In this example we ask which of 12 crystals of three elements has a Debye temperature of 451 K, within 10 K. The Debye temperature is calculated for one candidate at a time, using PET-OMat-S in UPET 0.3.1.

The table below lists the mean nearest-neighbour distance of each candidate, as known from earlier calculations.

| candidate | structure | mean nearest-neighbour distance (Å) |
|---|---|---|
| SrGa2As2 | P2_1/c | 2.643 |
| Ga4FeIr3 | Im-3m | 2.615 |
| Ta2VC3 | Immm | 2.177 |
| Ta2SiC | R-3m | 2.322 |
| HfNbO4 | P-4m2 | 2.076 |
| FeCo8Se8 | Fm-3m | 2.289 |
| NaBiSe2 | Fd-3m | 2.999 |
| BaGa2Te4 | Cccm | 2.803 |
| CoNi2Cu | R3m | 2.469 |
| Ta3NbN4 | Imm2 | 2.213 |
| Co3RuSi8 | C2/m | 2.339 |
| TaAl6W | Cmmm | 2.713 |

Within crystals of three elements, earlier results show that the Debye temperature is mostly lower when the mean nearest-neighbour distance is larger. This observation guides the choice that follows. Our starting candidate is NaBiSe2, whose Debye temperature is found to be 208 K. The result lies below the target. We therefore turn to CoNi2Cu, which has a smaller mean nearest-neighbour distance of 2.469 Å, and obtain 451 K. This is the crystal we were looking for, and the search ends here after two runs.